Dependence of the lattice parameter a of SiGe2Sn (P-4m2) on share of Ge replaced by Sb, with a search for a set value

Calculations with PET-OMAD-S in UPET serve to establish the share of Ge replaced by Sb at which SiGe2Sn (P-4m2) attains a lattice parameter a of 4.103 Å, within 0.006 Å. The available runs are restricted to the settings 0, 6.25, 12.5 and 25 %.

Starting at 6.25 %, the calculation returns 4.132 Å. As the value is too high and its dependence on the setting is not yet known, the next run is placed at 12.5 %. It gives 4.159 Å. Since the last step increased the distance to the target, the setting is changed to 0 %, on the opposite side. The result is 4.106 Å. This lies within the tolerance, and the search is complete after three runs.